### Search over pressure for a target lattice parameter a of TaSbO5 (I4mm)

At which pressure does the lattice parameter a of TaSbO5 (I4mm) reach 5.2695 Å, within 0.0010 Å? Calculations with PBEsol in VASP are used to find it. Runs are possible at 0, 3, 6 and 12 GPa only.

The search begins at 0 GPa, which gives 5.2978 Å. The current value is too high. Since pressure usually shortens the lattice parameters, the next run uses 6 GPa, which gives 5.2737 Å. Moving further the same way, to 12 GPa, gives 5.2667 Å. 6 GPa and 12 GPa are adjacent and their results straddle 5.2695 Å. Neither is close enough. 12 GPa gives the smaller deviation, with 5.2667 Å. On a straight line, 5.2695 Å would be reached at about 9.6 GPa.